Goal: among 11 crystals of space group R3m, one with a mean nearest-neighbour distance of 3.1049 Å, within 0.0300 Å. Candidates run one by one with PET-OMat-S+D3(BJ) in UPET.

Mean atomic mass, already known, for each candidate:

```
candidate   mean atomic mass (u)
NbBiC2                      81.5
ZnGeN2                      41.5
Zn5Te3S2                    77.4
KLaBrN                      68.0
BaTiO3                      46.6
InBiSe3                    112.1
Zn3Cd2SeS4                  62.8
Cd7Se2S5                    78.9
Cs4CdAsP                   107.1
Zn4SeS3                     54.6
Ga2TeSe                     86.5
```

The choice is guided by earlier results for crystals of space group R3m: where the mean atomic mass is higher, the mean nearest-neighbour distance is mostly larger.

Run 1 is Zn3Cd2SeS4, with mean nearest-neighbour distance at 2.4039 Å. That is too low, so the next candidate has a higher mean atomic mass: Cs4CdAsP, with 107.1 u. It gives 3.1174 Å. This is the crystal sought, found after two runs.